Calculations with PBEsol in SIESTA tell us at which biaxial strain in its plane the band gap of Re3Te2Se2Br (single layer) equals 0.91 eV within 0.01 eV. Only the settings 0, +0.5, +1 and +1.5 % are available for a run, and the search stays within them.

The search begins at 0 %, which gives 0.84 eV. The search starts at the end of the available range, but the value there is too low. As a result, every remaining candidate lies on one side, and +0.5 % comes next. It yields 0.88 eV.

A straight line through the last two runs reaches the target at about +0.88 %. The nearest available setting is +1 %, and it gives 0.91 eV. The search ends here, since the result matches 0.91 eV within the tolerance.